Target: a band gap of 0.8 eV within 0.1 eV, among 9 crystals of space group Pmn2_1 that contain arsenic. Each candidate is calculated in turn with PBEsol in the unnamed plane-wave code.

From previous calculations, the candidates have the following formation energies:

```
candidate       formation energy (eV/atom)
FeAsI                              −0.1225
Ga2SbAs                            −0.1968
Ga3In3Sb2As2P2                     −0.1638
GaAlAs2                            −0.3668
In2SbAs                            −0.1203
Al2AsP                             −0.5047
Li3AsO4                            −1.9723
Al2SbAs                            −0.2578
GaNiPdAs                           −0.4345
```

Previous results for crystals of space group Pmn2_1 that contain arsenic mostly pair a higher formation energy with a smaller band gap, and candidates are chosen accordingly.

The first candidate, Ga2SbAs, gives 0.0 eV. Below the target, so a lower formation energy is tried next. Al2AsP, at −0.5047 eV/atom, gives 1.3 eV. A straight line through the last two results puts the target at a formation energy of about −0.3863 eV/atom. Nearest among those left is GaAlAs2 (−0.3668 eV/atom), giving 1.0 eV. Linear estimate for formation energy: about −0.2749 eV/atom. Next Al2SbAs, the nearest remaining at −0.2578 eV/atom: 0.8 eV. Match found after four runs: this crystal meets 0.8 eV within tolerance.